# Selection of a crystal from films that contain cadmium by its ionisation energy

An ionisation energy of 8.20 eV, with a tolerance of 0.02 eV, is to be found among 9 films that contain cadmium. Each candidate is calculated separately with revTPSS in VASP 6.6.1. Geometries were taken from a previous relaxation with r2SCAN. The following table lists the previously calculated band gap of each candidate.

| candidate | crystal structure | film | band gap (eV) |
|---|---|---|---|
| Cd2SeS(100) | Pmn2_1 | 8.6 Å | 1.697 |
| HgCdTe2(11-20) | R3m | 9.4 Å | 1.100 |
| Cd3Se2S(010) | Cmc2_1 | 11.0 Å | 1.425 |
| CdHgS2(110) | Pmn2_1 | 14.6 Å | 1.025 |
| CsCdBr3(10-10) | P6_3/mmc | 13.2 Å | 3.386 |
| MgCd2Te2Se(11-20) | P3m1 | 8.9 Å | 1.955 |
| CdF2(111) | fluorite | 12.5 Å | 3.362 |
| CdSe(11-20) | wurtzite | 8.6 Å | 1.749 |
| CdGeAs2(110) | I-42d | 4.2 Å | 1.040 |

Among films that contain cadmium, band gap and ionisation energy mostly rise together according to earlier results. This trend was used to pick the next candidate. The first candidate is CdSe(11-20), for which an ionisation energy of 5.89 eV is obtained. The value is too low. A candidate with a larger band gap, CdF2(111) at 3.362 eV, was calculated next and yields 8.20 eV. This crystal meets the tolerance and is the one that was looked for.